Sr2SnO4 (I4/mmm): biaxial strain in the (100) plane required for a target density

The aim is the biaxial strain in the (100) plane that brings the density of Sr2SnO4 (I4/mmm) to 5.599 g/cm³, within 0.020 g/cm³. Calculations with PBEsol in GPAW 26.7.0 answer this. Runs exist for -2, -1, 0, +1 and +2 % and for no other setting.

The calculation at 0 % comes first and gives 5.762 g/cm³. The value so far is too high. Since stretching a crystal usually lowers its density, the next setting is +1 %, which gives 5.678 g/cm³. A straight line through the last two runs reaches the target at about +1.9 %. The nearest available setting, +2 %, gives 5.594 g/cm³. This lies within tolerance, so the search stops after three runs.